### The biaxial strain in the (100) plane at which Ca2SiO4 (I4/mmm) reaches a target minimum direct gap

The task: find the biaxial strain in the (100) plane at which Ca2SiO4 (I4/mmm) has a minimum direct gap of 5.739 eV, to within 0.005 eV. We compute with r2SCAN+D4 in the unnamed code. Runs are possible at -1, 0, +1 and +2 %, and at no other setting.

We start at 0 % and obtain 5.721 eV. This falls short of the target, and one point cannot tell the direction. A second run at −1 % gives 5.738 eV. That is close enough to the target 5.739 eV, and the search ends. It takes two runs in total.